# Finding the thickness of a film with (110) faces at which CdTe (zinc blende) reaches a target electron affinity

Calculations with LDA in GPAW with local orbitals are used to find the thickness of a film with (110) faces that brings the electron affinity of CdTe (zinc blende) to 4.225 eV, within 0.040 eV. Before these calculations, the structures were relaxed with PBE. Calculations can be done at 4.7, 7, 9.4 and 11.7 Å and at no other setting.

At 7 Å, the first run gives 4.100 eV. The value is too low. Since a single run does not show the direction, a second one follows at 11.7 Å and gives 4.350 eV. The results at 7 Å and 11.7 Å enclose the target. The next run is therefore at 9.4 Å, between them, and yields 4.222 eV. The result lies close enough to 4.225 eV, so the search stops after three runs.